## CuBiSeO (P4/nmm): pressure required for a given band gap

For CuBiSeO (P4/nmm), the pressure giving a band gap of 0.595 eV, to within 0.020 eV, was sought through a series of calculations with PBE in Elk. The available settings were limited to 0, 4, 8 and 16 GPa, and no runs were made at other values.

At 0 GPa, the starting point, the result was 0.274 eV. At the outermost setting, the first run had returned a value below the target. The search continued on the one remaining side with 4 GPa, which gave 0.396 eV.

A linear estimate from the last two runs gave about 10.5 GPa, and the calculation was therefore made at 8 GPa, the nearest setting, yielding 0.483 eV. From the last two runs, a linear estimate placed the target at roughly 13.1 GPa. The nearest setting available was 16 GPa, which gave 0.607 eV. The result lay within the tolerance around the target of 0.595 eV, so no further run was made.